### Searching crystals that contain ruthenium for a given density of states near the Fermi level

Among 12 crystals that contain ruthenium, one is wanted with a density of states near the Fermi level of 0.40 states/eV per atom, give or take 0.03 states/eV per atom. The density of states near the Fermi level comes from r2SCAN calculations in VASP 6.6.1, run for one candidate at a time.

Below is the mean atomic mass of each candidate, known beforehand.

| candidate | mean atomic mass (u) |
|---|---|
| Al4CuRu (R-3m) | 45.42 |
| Al5Ni2PtRu2 (P4/mmm) | 64.95 |
| SrCaRu2O6 (Imm2) | 42.58 |
| TiRuCN (R3m) | 43.74 |
| NiRu2 (Immm) | 86.94 |
| Al2Ru (antifluorite) | 51.68 |
| Ti2CuRu (P4mm) | 65.09 |
| Al4Ni2Ru2Mo (P3m1) | 58.16 |
| TaRu3 (Cu3Au type) | 121.04 |
| CoNiRu (C2/m) | 72.90 |
| PdRu (P4/mmm) | 103.75 |
| CoNiRuSi6 (I4mm) | 43.02 |

Earlier results for crystals that contain ruthenium show that those with a higher mean atomic mass mostly have a higher density of states near the Fermi level, which helps guide the choice.

First up is Al4Ni2Ru2Mo, with a result of 0.70 states/eV per atom.

That is above the target. Next comes SrCaRu2O6, with a lower mean atomic mass of 42.58 u, and it gives 0.28 states/eV per atom.

A linear estimate based on the last two results gives a mean atomic mass of about 47.03 u. Since Al4CuRu is nearest among those left, at 45.42 u, it is calculated next and gives 0.36 states/eV per atom.

Since the result is below the target, a crystal with a higher mean atomic mass comes next. Al2Ru, at 51.68 u, gives 0.39 states/eV per atom.

The result falls within the tolerance, so this crystal is the answer and no more candidates need checking.